Shear strain between [0001] and [11-20] as a route to a target band gap in SiO2 (P3_221)

At which shear strain between [0001] and [11-20] does the band gap of SiO2 (P3_221) reach 5.594 eV, within 0.005 eV? Calculations with PBEsol in VASP 6.6.1 answer this. The search is limited to the settings 0, +1.5, +3 and +4.5 %, since runs are possible there and nowhere else.

A first run at 0 % gives 5.696 eV. The first run used a setting at one end of the range, and its result was too high. Only settings on one side of it remain. The next run uses +1.5 % and gives 5.688 eV. The direction was right, but the step was too short. Going further to +4.5 % gives 5.592 eV. This is within the tolerance, and the search ends after three runs.